## Search among films with (100) faces for a crystal with a given minimum direct gap

Which of 14 films with (100) faces has a minimum direct gap of 1.66 eV within 0.08 eV? The minimum direct gap is calculated with PBEsol in Quantum ESPRESSO, one candidate at a time. The table lists the mean nearest-neighbour distance of each candidate from previous calculations.

| candidate | crystal structure | film | mean nearest-neighbour distance (Å) |
|---|---|---|---|
| Ti4SO7(100) | – | 12 Å, S at the surface | 1.87 |
| ZrTiO4(100) | C2/m | 5.1 Å | 1.96 |
| Sc2GeTe3Se(100) | Imm2 | 8.6 Å | 2.68 |
| ScGaN2(100) | Pmn2_1 | 5.0 Å | 1.92 |
| AlGaInN3(100) | C2/m | 22.5 Å | 2.06 |
| KLaTi2O6(100) | I-42m | 10.9 Å | 1.99 |
| TiSnO4(100) | Pmn2_1 | 4.6 Å | 1.87 |
| Zn3CdHgSe5(100) | Imm2 | 4.1 Å | 2.41 |
| BaZrS3(100) | Pnma | 14.2 Å | 2.58 |
| Al3In2As5(100) | I-4m2 | 4.1 Å | 2.45 |
| CdAg2SiTe4(100) | I-42m | 15.7 Å | 2.61 |
| TaNbO5(100) | Pmn2_1 | 9.6 Å | 1.87 |
| TiO2(100) | P4_2/mnm | 9.2 Å | 1.84 |
| Sr2HfTiO6(100) | I4/m | 5.6 Å | 2.00 |

Since earlier results for films with (100) faces show that a larger mean nearest-neighbour distance mostly goes with a smaller minimum direct gap, the choice follows this trend.

The search begins with Sc2GeTe3Se(100), with a minimum direct gap of 0.55 eV.

The value falls short of the target, so Zn3CdHgSe5(100), with a smaller mean nearest-neighbour distance of 2.41 Å, comes next and gives 1.69 eV.

The search therefore ends here, with this crystal as the one sought.